The mean nearest-neighbour distance of Be3HgSe2S2 (Pmm2) is to be brought to 2.2218 Å, within 0.0020 Å, by choosing the biaxial strain in the (010) plane. Each run is a PBEsol calculation in GPAW. The available settings are -2, -1, 0, +1 and +2 %. Runs cannot be performed anywhere else.

Starting at 0 %, the calculation gives 2.2107 Å. The current result is too low. Given that stretching a crystal usually moves its atoms apart, +2 % is the sensible next choice, and it yields 2.2322 Å. Linearly, the target would lie at about +1.0 %. The closest setting available is +1 %. It gives 2.2223 Å. This is within the tolerance of the target, so the search ends here.

Below is a summary of every run, listed in the order in which it was done.

| strain (%) | mean nearest-neighbour distance (Å) |
|---|---|
| 0 | 2.2107 |
| 2 | 2.2322 |
| 1 | 2.2223 |